At which biaxial strain in the (0001) plane does the strain normal to the plane of Ta2C (CdI2 type) reach 1.256 %, within 0.100 %? We answer this with PW91 calculations in ABINIT. Only the settings -2, -1, +1 and +2 % can be used.

A first calculation at −1 % yields 0.591 %.

The last result is too low, and a crystal that is stretched in a plane usually gets thinner across it. The next setting is −2 %. It yields 1.191 %. This lies within the tolerance. The search stops here, after two runs.